## Searching crystals that contain magnesium for a given volume per atom

Using PBEsol calculations in VASP, one crystal at a time, we look among 10 crystals that contain magnesium for a volume per atom of 25.1 Å³, within 0.4 Å³. Before any calculation, the mean atomic mass of all candidates is known. It is listed below.

\begin{tabular}{lrr}
\hline
candidate & structure & mean atomic mass (u) \\
\hline
MgCd4O5 & I-4 & 55.39 \\
Y2MgC2 & P-6m2 & 45.23 \\
MgAl & R-3m & 25.64 \\
MgZn2Se3 & P-3m1 & 65.33 \\
MgHgBi & P4/nmm & 144.62 \\
LiMg14FeO16 & P4/mmm & 20.59 \\
Mg4SiGe & R-3m & 32.99 \\
Mg3CdF8 & Pm-3m & 28.11 \\
Mg2TiSnO6 & R3 & 31.12 \\
Mg3Ni4Si3 & Pm & 39.19 \\
\hline
\end{tabular}

Earlier results give a useful hint here. For crystals that contain magnesium, a higher mean atomic mass mostly goes together with a larger volume per atom, so we can use the mean atomic mass of each candidate to guide the choice.

1. The first candidate is Mg3Ni4Si3, and its volume per atom comes out as 14.0 Å³.
2. That falls short, so we pick a candidate with a higher mean atomic mass, namely MgHgBi (144.62 u), which yields 25.1 Å³.

This is the crystal we were looking for, and it took two runs to find it.